The aim is to find the biaxial strain in the (0001) plane at which WMo3S8 (P-6m2) has an in-plane stress of 2.68 GPa, to within 0.50 GPa. The runs use PET-OMat-S+D3(BJ) in UPET. Only a fixed set of settings can be run here: -2, -1, +1 and +2 %.

Run one is at +2 % and yields 5.03 GPa. So far the result is too high. We know that more stretching needs more tensile stress. That points to -1 %, which gives -2.81 GPa. The last two runs, joined by a straight line, point to about +1.1 %. So the next run is at +1 %, the nearest setting available, and it gives 2.56 GPa. That is within the tolerance, so the search stops here.